The bulk modulus of crystals that contain rhodium and the search for a wanted value

We seek, among 10 crystals that contain rhodium, a crystal with a bulk modulus of 211 GPa to within 4 GPa. Each candidate is calculated in turn with PBEsol, using SIESTA. The table below gives the mean nearest-neighbour distance of every candidate, taken from earlier calculations.

\begin{tabular}{lrr}
\hline
candidate & structure & mean nearest-neighbour distance (Å) \\
\hline
CuAg2Rh & Cmmm & 2.72 \\
ZrRh & CsCl type & 2.82 \\
AlRh & CsCl type & 2.58 \\
TaCo2Rh & P4/mmm & 2.60 \\
YRh3B & Pm-3m & 2.25 \\
In2Rh & antifluorite & 2.73 \\
MnRh & CsCl type & 2.59 \\
Cu2AgRh & P2/m & 2.64 \\
RhSi & P2\_13 & 2.48 \\
CuRh3 & Pmmm & 2.62 \\
\hline
\end{tabular}

Earlier results for crystals that contain rhodium show that those with a larger mean nearest-neighbour distance mostly have a lower bulk modulus. This guides the choice among the candidates.

For the first candidate, CuAg2Rh, the bulk modulus is found to be 165 GPa.

Being too low, this points towards a smaller mean nearest-neighbour distance. The candidate AlRh, with a mean nearest-neighbour distance of 2.58 Å, gives 211 GPa.

That agrees with 211 GPa within the tolerance, so this crystal is the one we were looking for.